Among 12 crystals of 5 elements, the target is a band gap of 1.890 eV to within 0.100 eV. Calculations use PBE in SIESTA 5.4.2 and treat one candidate at a time. Values of mean nearest-neighbour distance from earlier calculations are available for all candidates and are shown in the following table.

```
candidate       structure  mean nearest-neighbour distance (Å)
BaZrHfPbO6           Pmm2                                 2.21
Al2GaIn3Sb3As3         Cm                                 2.65
KCdCO3F             P-6m2                                 1.79
CoNi6PdSi4Ge4          Cm                                 2.34
MgSc4ZnN4F4         F-43m                                 2.07
Y4Hf2TiSnO14         C2/m                                 2.10
BaZrNbPbO6           Pmm2                                 2.20
CsRbHf2Cu2N4        I-42m                                 2.30
Mg3ZnSi2Ge2N8          P1                                 1.87
CoPd3Te2SeS          P3m1                                 2.62
BaLiLaHf3O9          P3m1                                 2.15
Cs2SnPbI5Cl          Pmmm                                 3.34
```

Among crystals of 5 elements, a larger mean nearest-neighbour distance has mostly gone with a smaller band gap in earlier results, and the search uses this as a guide.

1. The search begins with BaZrNbPbO6, which gives 0.000 eV.
2. That is too low, so a crystal with a smaller mean nearest-neighbour distance comes next: KCdCO3F, with a mean nearest-neighbour distance of 1.79 Å. It gives 1.847 eV.

The search therefore ends: this is the crystal sought.